### Searching among crystals that contain palladium for a given mean nearest-neighbour distance

Which of 9 crystals that contain palladium has a mean nearest-neighbour distance of 2.5501 Å, to within 0.0400 Å? The mean nearest-neighbour distance is calculated with PET-MAD-S 1.6 in UPET, one candidate at a time.

The mean atomic mass of each candidate is already known and is given in the table below.

| candidate | structure | mean atomic mass (u) |
|---|---|---|
| InAu8Pd4Bi3 | I4/mmm | 171 |
| MgPd3 | I4/mmm | 86 |
| LiCuPd2 | Heusler | 71 |
| Au2PdBi | P4/mmm | 177 |
| Pd2SiSn | Pmn2_1 | 90 |
| NiPdSi2 | P4mm | 55 |
| CuPdO2 | R-3m | 50 |
| CoPdO2 | R-3m | 49 |
| Pd2IN | P4_2 | 88 |

In earlier results for crystals that contain palladium, those with a higher mean atomic mass have mostly had a larger mean nearest-neighbour distance, so we choose candidates with this in mind.

1. We begin with Pd2IN, and its mean nearest-neighbour distance is found to be 2.0823 Å.
2. Too low, so a higher mean atomic mass is wanted. We take InAu8Pd4Bi3 (171 u), which yields 2.8673 Å.
3. To bring the value down, we move to Pd2SiSn, whose mean atomic mass of 90 u is lower. Its result is 2.5388 Å.

The search is complete: Pd2SiSn gives 2.5388 Å, found after three runs.